I looked for the shear strain between [110] and [001] that brings the mean nearest-neighbour distance of BaLiF3 (cubic perovskite) to 2.1682 Å, within 0.0004 Å, using optB88-vdW in SIESTA and trying one setting after another. Bear in mind that the calculations can be set up at 0, +1.5, +3 and +4.5 % and at no other settings.

My starting point was 0 %, and the result there was 2.1741 Å. Since the starting run sat at the extreme end of the range and its result was already too high, the search could only move the other way. I tried +3 % next and got 2.1682 Å. Since this lies within the tolerance, the search was complete after two runs.